The effective electron mass across crystals that contain bromine and the search for a target value

The task is to find, among 9 crystals that contain bromine, a crystal whose effective electron mass is 0.40 mₑ, within 0.02 mₑ. Each candidate is calculated in turn with r2SCAN as implemented in the unnamed code. The table below lists the band gap of the candidates, as obtained in earlier calculations.

\begin{tabular}{lrr}
\hline
candidate & structure & band gap (eV) \\
\hline
CsRb3Pb4Br12 & Pm & 3.230 \\
Cs12Br5Cl3O2 & R32 & 2.422 \\
Bi4I3BrO4 & Pm & 2.309 \\
Cu4Br3Cl & P-43m & 0.923 \\
Y2Bi3SbBr2O8 & I4mm & 1.520 \\
CsNaPdI2Br4 & I-4m2 & 0.643 \\
CsBa2AsBr2 & P-6m2 & 1.358 \\
CsPbI2Br & P4/mmm & 1.736 \\
Rb3Na2Br5 & I4/mmm & 4.555 \\
\hline
\end{tabular}

The choice of the next candidate follows a tendency seen in earlier results for crystals that contain bromine, where a larger band gap mostly goes with a larger effective electron mass.

The search begins with CsRb3Pb4Br12. Its effective electron mass is 0.65 mₑ.

Since the result is too high, the next candidate should have a smaller band gap. We choose CsPbI2Br, with 1.736 eV, and obtain 0.18 mₑ.

The last two results define a straight line that reaches the target at a band gap of about 2.435 eV. The nearest candidate still available is Cs12Br5Cl3O2, with 2.422 eV, and its result is 0.40 mₑ.

This value agrees with the target of 0.40 mₑ within the tolerance, so this crystal is the one looked for.